A search among crystals that contain phosphorus for a prescribed maximum zone-centre phonon frequency without LO shift

Objective: one of 13 crystals that contain phosphorus with a maximum zone-centre phonon frequency without LO shift of 278.83 cm⁻¹, to within 30.00 cm⁻¹. Method: SevenNet-0+D3(BJ) in SevenNet 0.13.0, one candidate per run. For each candidate, the volume per atom is available from earlier calculations and is given in the table below.

| candidate | volume per atom (Å³) |
|---|---|
| Al2Ga2InP5 (Imm2) | 21.1 |
| AlGa4As4P (R3m) | 22.3 |
| Li6PIO5 (F-43m) | 11.4 |
| BaMgAg2P2O8 (P-3m1) | 12.7 |
| Ga4Sb3P (P-4m2) | 26.1 |
| In5As4P (R3m) | 27.8 |
| Hg3PIO4 (P2_13) | 17.5 |
| Lu4P2O3 (P-6m2) | 16.8 |
| Hg3PBrO4 (P2_13) | 16.9 |
| Y4P2O3 (P-6m2) | 18.5 |
| Al2GaIn4P7 (R3m) | 23.1 |
| InP (zinc blende) | 25.5 |
| K2BaMgP2O8 (P-3m1) | 13.3 |

Candidates are ordered using a trend found earlier for crystals that contain phosphorus, in which a larger volume per atom mostly goes with a lower maximum zone-centre phonon frequency without LO shift.

Initial candidate: AlGa4As4P, with 346.68 cm⁻¹. The next candidate, Al2GaIn4P7, has a larger volume per atom of 23.1 Å³, chosen because the last result was too high. Its result is 420.29 cm⁻¹. The result for Al2GaIn4P7 moved away from the target, contrary to the rule of thumb, indicating that volume per atom is not the only factor. The next candidate, InP, has a larger volume per atom of 25.5 Å³, chosen because the last result was too high. Its result is 278.22 cm⁻¹. With this result, the crystal matching the target of 278.83 cm⁻¹ is found.